The question was which of 11 crystals that contain lithium has a maximum zone-centre phonon frequency without LO shift of 626.1 cm⁻¹, within 40.0 cm⁻¹. We calculated the maximum zone-centre phonon frequency without LO shift for one candidate at a time with PBEsol in VASP.

From earlier calculations we had the following values of volume per atom for the candidates.

| candidate | structure | volume per atom (Å³) |
|---|---|---|
| LiNi2Sn | Heusler | 12.959 |
| Li2TaNbO6 | Amm2 | 13.922 |
| LiAgH2 | R-3m | 10.121 |
| LiGaSi | half-Heusler | 16.605 |
| Li5BrCl4 | I4/mmm | 16.978 |
| LiAuO | Cmme | 14.445 |
| Li2InIr | F-43m | 15.138 |
| Li2AlTl | Heusler | 17.406 |
| LiBiO2 | I4_1/amd | 13.265 |
| Li2Ga2TeSe3 | C2 | 24.487 |
| LiZnC12 | P6/mmm | 11.707 |

For crystals that contain lithium, earlier results indicated that the maximum zone-centre phonon frequency without LO shift is mostly lower where the volume per atom is larger. The choice was guided by this. For Li2AlTl, the first candidate, the result was 328.5 cm⁻¹. Too low. The next candidate, LiAuO, had a smaller volume per atom of 14.445 Å³ and came out at 721.7 cm⁻¹. A linear estimate gave about 15.165 Å³ for the volume per atom. The closest candidate left was Li2InIr, with 15.138 Å³, and it came out at 391.1 cm⁻¹. After three runs, the search was stopped. The earlier results and the search rule pointed to a volume per atom between 14.445 Å³ and 15.138 Å³ for a target of 626.1 cm⁻¹. No untried candidate lay in that interval, and the nearest value found was 721.7 cm⁻¹, for LiAuO.